## Finding the strain along [1-100] under uniaxial stress at which NaLiTa2O6 (R32) reaches a target band gap

At which strain along [1-100] under uniaxial stress does the band gap of NaLiTa2O6 (R32) come to 2.78 eV, within 0.01 eV? This was determined from vdW-DF-cx calculations in VASP. For the geometries, we relied on an earlier relaxation with PBE. Within this study, runs can be made at 0, +1.5, +3 and +4.5 % and at no other setting.

A first calculation at 0 % results in 2.92 eV. +1.5 % was tried next, because the first run, made at the end of the range of settings, gave a value that was too high and left candidates on one side only. It gave 2.88 eV. At +4.5 %, the setting closest to the linear estimate of +5.2 %, the result is 2.78 eV. Since this result is within the tolerance, no further runs were needed. In total, the search took three runs.